The goal here is to find, among 12 point defects in crystals that contain phosphorus, a crystal with a defect formation energy of 2.70 eV, within 0.10 eV. Each candidate is calculated separately with PBE in Quantum ESPRESSO 7.5.

The table below collects the outward shift of the neighbours of the candidates, taken from earlier calculations.

| candidate | crystal structure | defect | mean outward shift of neighbours (Å) |
|---|---|---|---|
| AlIn2P3 | P3m1 | Al vacancy, cell of 23 atoms | 0.078 |
| Al4SbPN2 | Pm | Al vacancy (site 1 of 4), cell of 31 atoms | 0.243 |
| Al2Ga3P5 | R3m | Ga-on-Al antisite (site 2 of 2), cell of 30 atoms | 0.006 |
| Ga3PO7 | R3m | O vacancy (2-fold site), cell of 32 atoms | -0.233 |
| In4SbAs2P | R3m | As vacancy (site 2 of 2), cell of 31 atoms | -0.221 |
| Al2SbP | P-4m2 | Sb-on-P antisite, cell of 32 atoms | 0.223 |
| ScRuP | P-62m | Ru vacancy, cell of 26 atoms | -0.014 |
| Sr2AgAuP2 | P-6m2 | P-on-Au antisite, cell of 24 atoms | 0.121 |
| InP | zinc blende | P-on-In antisite, cell of 32 atoms | -0.125 |
| AlGa5P6 | P3m1 | Ga-on-P antisite (site 2 of 6), cell of 36 atoms | 0.073 |
| Nb4CoP | P4/mcc | Nb vacancy, cell of 23 atoms | -0.017 |
| K4HgP2 | R-3m | Hg vacancy, cell of 27 atoms | -0.033 |

We can narrow the search with a trend seen in earlier results for point defects in crystals that contain phosphorus: those with a larger outward shift of the neighbours mostly have a lower defect formation energy.

A first calculation for the P-on-Au antisite in Sr2AgAuP2 gives 1.32 eV.

Too low. The next choice is the Hg vacancy in K4HgP2, with a smaller outward shift of the neighbours of -0.033 Å, and it yields 2.76 eV.

This result meets the tolerance, so this crystal is the one we wanted.